Calculations with r2SCAN in VASP 6.6.1 are used to find the strain along [1-100] under uniaxial stress at which the maximum zone-centre phonon frequency without LO shift of MgHgTeSe (R3m) equals 256 cm⁻¹ to within 1 cm⁻¹. Within this work, runs are possible at -4.5, -3, -1.5 and 0 % and at no other settings.

A first run is made at 0 % and gives 245 cm⁻¹.

Because the opening run already used the outermost setting and came out too low, the search could move in one direction only. The next run used -1.5 %, with the result 249 cm⁻¹.

Linear estimation from the last two runs gives about -4.1 %. Of the available settings, -4.5 % lies nearest, and it yields 256 cm⁻¹.

The tolerance is satisfied at this point, which concludes the search.